We searched for the biaxial strain in the (0001) plane that brings the strain normal to the plane of SnPbAs2 (R3m) to -1.246 % within 0.100 %, using SevenNet-l3i5+D3(BJ) in SevenNet 0.13.0. Runs are available only at -1.6, -0.8, +0.8 and +1.6 %.

The first run, at +0.8 %, gives -0.623 %.
+1.6 % is run next, because the value is too high and a crystal that is stretched in a plane usually gets thinner across it. It gives -1.275 %.
The target, -1.246 %, is met within tolerance, and the search ends.